We asked at which pressure the density of AlRh (CsCl type) reaches 8.21 g/cm³, to within 0.04 g/cm³, and answered this with PBEsol calculations in GPAW. The setting can take only the values 0, 5, 10 and 15 GPa, and no other values were available for the calculations.

At 0 GPa, the first calculation yields 8.13 g/cm³.
Our value is too low. We know that pressure raises the density, so the next setting to try is 10 GPa, and it yields 8.49 g/cm³.
The values at 0 GPa and 10 GPa lie on either side of the target, so we tried 5 GPa, which lies between them, and obtained 8.32 g/cm³.
None of the settings reaches the target of 8.21 g/cm³ within the tolerance. It lies between the results for the neighbours 0 GPa and 5 GPa. Of these, 0 GPa is closer, giving 8.13 g/cm³, and a straight line between the two results reaches the target at about 2.1 GPa.